At which pressure does SrCu2O3 (Cmmm) reach a lattice parameter b of 11.5037 Å, within 0.0030 Å? I worked this out with PET-OMat-S calculations in UPET 0.3.1. The setup allows runs at 0, 1.5, 3 and 4.5 GPa, but not at any other setting.

The run at 0 GPa came first, with 11.5406 Å.

With the current value too high, and given that pressure usually shortens the lattice parameters, the sensible next step was 3 GPa. It produced 11.5045 Å.

With that, the target of 11.5037 Å is met within the tolerance, and the search is done.